## Setting the uniaxial stress of FeOsSb3As (Pm) through the strain along [010] under uniaxial stress

We search for the strain along [010] under uniaxial stress that brings the uniaxial stress of FeOsSb3As (Pm) to 3.87 GPa ± 0.40 GPa. All runs use PBEsol in VASP. Runs are possible only at -3, -1.5, +1.5 and +3 %.

We start at +3 %. The result is 4.93 GPa.

So far the value is too high. We know that more stretching needs more tensile stress. The search therefore moves to +1.5 % and obtains 2.71 GPa.

No available setting meets the target. The results for the neighbouring settings +1.5 % and +3 % bracket 3.87 GPa, but both lie outside the tolerance. +3 % comes closest, at 4.93 GPa. Between the two, a straight line gives about +2.3 %.